To find the biaxial strain in the (100) plane at which Sc2Ge2O7 (C2/m) has a volume per atom of 12.286 Å³ (within 0.040 Å³), calculations were run with optB88-vdW using CP2K 2026.2. Within this data set, results can only be looked up at -3, -1.5, 0, +1.5 and +3 %.

The first setting tried is -1.5 %, and the result is 12.527 Å³. We know that stretching a crystal usually gives it more volume. With the value so far too high, the next run is placed at -3 %. It gives 12.313 Å³. This is within the tolerance, and the search ends after two runs.